For SiGe2Sn (P6_3mc), the in-plane stress depends on biaxial strain in the (0001) plane. The aim is a value of 0.830 GPa, within 0.200 GPa. The calculations are done with MACE-MPA-0 in MACE. The settings at which a calculation may be performed are restricted to -1.6, -0.8, +0.8 and +1.6 %.

The first result is -2.093 GPa. It comes from the run at -1.6 %. So far the result was too low. It is known that more stretching needs more tensile stress. That pointed to +0.8 % as the next setting. The run gave 0.954 GPa.

The target is 0.830 GPa, and this is within the tolerance. We stop here. An interpolation between the runs gives a setting of about +0.702 % for exactly 0.830 GPa.